# MgZnO2 (Pmc2_1): setting the electron affinity by thickness of a film with (010) faces

Using SIESTA with optB88-vdW, we look for the thickness of a film with (010) faces at which the electron affinity of MgZnO2 (Pmc2_1) comes to 3.18 eV, to within 0.01 eV. Before the calculations, each structure was relaxed with r2SCAN. Runs are possible only at 5.6, 11.2, 16.8 and 22.4 Å.

A first calculation at 22.4 Å returns 3.24 eV.
With the first run at a limit of the range and its value too high, the remaining choices all lie on one side. The run at 11.2 Å yields 3.18 eV.
This falls within the tolerance, so the search for 3.18 eV ends with two runs.